# Finding the biaxial strain in the (001) plane that gives Zr3Ag (Cu3Au type) a chosen volume per atom

We seek the biaxial strain in the (001) plane at which Zr3Ag (Cu3Au type) has a volume per atom of 20.361 Å³, to within 0.010 Å³, and we use PBEsol in VASP to find it. We can run the calculation only at -1.5, -1, -0.5 and 0 %.

We begin at -0.5 % and obtain 20.429 Å³.

The value so far is too high. Since stretching a crystal usually gives it more volume, the next run moves to -1 %, which gives 20.358 Å³.

The result is close enough to the target of 20.361 Å³, so no further run is needed.

Interpolation places the setting for exactly 20.361 Å³ at about -0.979 %.